It was to be found at which biaxial strain in the (001) plane the density of GeSn (zinc blende) comes to 5.35 g/cm³, within 0.01 g/cm³. For this, calculations were run with PBE in GPAW. Runs can only be carried out at the following settings: -1.6, -0.8, 0, +0.8 and +1.6 %.

At 0 %, the first run gave 5.31 g/cm³. Because the result so far was too low and stretching a crystal usually lowers its density, −0.8 % was chosen next. It gave 5.36 g/cm³. With this result the target of 5.35 g/cm³ is reached within the tolerance, and the search was ended after two runs. Exactly 5.35 g/cm³ would be obtained at about −0.640 %, as estimated by interpolation between the runs.